At what pressure does the density of ErSc (WC type) reach 7.9 g/cm³, within 0.1 g/cm³? We answer this with PBEsol calculations in VASP. We can carry out calculations at 0, 2, 4, 6 and 8 GPa, and at no other settings.

The run at 0 GPa comes out at 6.7 g/cm³.
So far the result is too low, and pressure raises the density. That points to 2 GPa, which gives 7.0 g/cm³.
The last two points, joined by a straight line, meet the target at about 8.0 GPa. We used 8 GPa, the nearest setting, which gives 7.9 g/cm³.
This is close enough to 7.9 g/cm³, and the search ends after three runs.